### Search among crystals that contain silicon for a given mean nearest-neighbour distance

Which of the 14 crystals that contain silicon has a mean nearest-neighbour distance of 2.567 Å, within 0.030 Å, is found by calculating candidates in turn with LDA in SIESTA.

The mean atomic mass is already known for each candidate and is listed below.

| candidate | structure | mean atomic mass (u) |
|---|---|---|
| Zr2SiGeO8 | I-4 | 34 |
| Si2GeC | P-4m2 | 35 |
| SiGeO4 | F-43m | 27 |
| TaSi | Cmmm | 105 |
| Ru2MoSi6 | I4/mmm | 52 |
| ZnSiAs2 | I-42d | 61 |
| Zn2SiSnP4 | I-4 | 50 |
| Nb2Si3C5 | R3m | 33 |
| SiGe3 | P-4m2 | 61 |
| Zr2HfWSi4 | Pm | 82 |
| Ta5SiC6 | P31m | 84 |
| HfSi2GeSe8 | P3m1 | 78 |
| SrSi2 | P4_332 | 48 |
| ZrSiO4 | Pmma | 31 |

Among crystals that contain silicon, a higher mean atomic mass has mostly gone with a larger mean nearest-neighbour distance in earlier results. The search uses this as a guide. Ru2MoSi6 is calculated first and gives 2.507 Å. Too low. Next is a crystal with a higher mean atomic mass, namely ZnSiAs2 (61 u), which gives 2.371 Å. The rule of thumb fails for ZnSiAs2, whose result moved away from the target. So the mean atomic mass is not sufficient as a guide, and the search proceeds. To raise the result, HfSi2GeSe8 is taken next, with a higher mean atomic mass of 78 u. It gives 2.285 Å. Contrary to the rule of thumb, HfSi2GeSe8 lies further from the target. Hence the mean atomic mass does not decide alone, and the search goes on. Since the value is below the target, we move to a higher mean atomic mass and take TaSi, whose mean atomic mass is 105 u. The result is 2.561 Å. The result is within the tolerance, so this is the crystal that was looked for.